Goal: the biaxial strain in the (110) plane at which the density of CdO (zinc blende) reaches 6.583 g/cm³, within 0.009 g/cm³. Calculations use PBEsol in GPAW 26.7.0. The available settings are -2, -1, 0, +1 and +2 %. No others can be run.

First setting +2 %. The value comes out as 6.544 g/cm³. The result is too low. From physics, stretching a crystal usually lowers its density. That points to +1 % as the next setting. +1 % gives 6.588 g/cm³. This is close enough. The search is complete after two runs. Interpolation between the runs puts exactly 6.583 g/cm³ at about +1.11 %.